The target is a volume per atom of 9.622 Å³ for SiC (wurtzite), within 0.040 Å³. The setting to vary is pressure. Each run uses PBE+D3(BJ) in SIESTA. The settings at which a calculation may be performed are restricted to 0, 5, 10, 15 and 20 GPa.

At 0 GPa, the first run yields 10.435 Å³. So far the result was too high. It is known that pressure lowers the volume per atom. That pointed to 5 GPa as the next setting. The run gave 10.191 Å³.

A straight line through the last two runs reaches the target at about 16.7 GPa. The nearest available setting is 15 GPa. It gives 9.788 Å³. Draw a straight line through the last two results. It meets the target near 19.1 GPa. The closest setting is 20 GPa, which gives 9.608 Å³. This result is within the tolerance. In total the search used four runs.

Below is a summary of all runs. They follow the order in which they were carried out.

<table>
<tr><th>pressure (GPa)</th><th>volume per atom (Å³)</th></tr>
<tr><td>0</td><td>10.435</td></tr>
<tr><td>5</td><td>10.191</td></tr>
<tr><td>15</td><td>9.788</td></tr>
<tr><td>20</td><td>9.608</td></tr>
</table>